To find the share of In replaced by Tl that gives InI (single layer) a mean nearest-neighbour distance of 3.312 Å (within 0.004 Å), I ran a series of PBE calculations in GPAW. Only the following settings can be run: 0, 33.3, 50, 83.3 and 100 %.

The first run, at 0 %, gives 3.237 Å. The first run used a setting at one end of the range, and its value came out too low. That leaves only the settings on one side, so the next run uses 33.3 %. It gives 3.266 Å. Fitting a straight line to the last two runs gives roughly 86 %. Taking the nearest available setting, 83.3 %, the result is 3.312 Å. That is within tolerance of the target, so the search stops here.

Below is a summary of the runs discussed so far, listed in the order they were done.

```json
[
  {"share replaced (%)": 0, "mean nearest-neighbour distance (Å)": 3.237},
  {"share replaced (%)": 33.3, "mean nearest-neighbour distance (Å)": 3.266},
  {"share replaced (%)": 83.3, "mean nearest-neighbour distance (Å)": 3.312}
]
```